Screening crystals of space group Pnma that contain selenium for a target band gap

The task in this entry is to find, among 9 crystals of space group Pnma that contain selenium, one whose band gap is 2.363 eV within 0.090 eV. Each candidate is calculated separately with r2SCAN in VASP. I list the formation energy of each candidate as found in earlier calculations.

| candidate | formation energy (eV/atom) |
|---|---|
| Ba2CdSe3 | −1.8588 |
| TlAgSe | −0.3122 |
| CuPSe | −0.1889 |
| Cs2Se | −1.2809 |
| BiAsSe | −0.1758 |
| LaLuSe3 | −2.2382 |
| BiSeBr | −0.6881 |
| BiSeI | −0.5602 |
| BiSeCl | −0.7626 |

In earlier results for crystals of space group Pnma that contain selenium, crystals with a higher formation energy mostly had a smaller band gap. I rely on this when picking the next candidate.

BiSeBr comes first and gives 1.944 eV.

Since the result lies below the target, I choose a candidate with a lower formation energy. It is Cs2Se (−1.2809 eV/atom), and the result is 2.418 eV.

With this result the crystal matches the target, and I stop.